Among 10 films that contain oxygen, we look for an ionisation energy of 8.8 eV, allowing 0.1 eV. Candidates are calculated one after another with HSE06@PBE in GPAW 26.7.0. The geometries used here come from earlier relaxations with PBE.

We start from the band gap of the candidates, as found in earlier calculations.

| candidate | crystal structure | film | band gap (eV) |
|---|---|---|---|
| Y2SO2(11-20) | P-3m1 | 5.7 Å | 3.2 |
| Cs6IClO2(11-20) | P-6m2 | 8.1 Å | 2.8 |
| MgZn3CdHgO6(10-10) | – | 10 Å, Hg at the surface | 2.6 |
| ZrO2(100) | P4_2/mnm | 9.8 Å | 5.9 |
| SnPbO2(110) | Imma | 7.9 Å | 2.1 |
| Y2Si2O7(110) | C2/m | 10.8 Å | 5.9 |
| LaAgO2(11-20) | R-3m | 7.7 Å | 3.9 |
| Zn3Te2O(10-10) | – | 11 Å, O at the surface | 1.3 |
| CaHfO2F2(11-20) | R3m | 3.7 Å | 5.7 |
| AlGaO3(100) | C2/m | 5.9 Å | 4.7 |

Since earlier results for films that contain oxygen mostly pair a larger band gap with a higher ionisation energy, we choose candidates accordingly.

1. We start with CaHfO2F2(11-20), which gives 7.1 eV.
2. The result is below the target. Next is ZrO2(100), with a larger band gap of 5.9 eV, giving 8.8 eV.

This is the crystal we were after, which completes the search.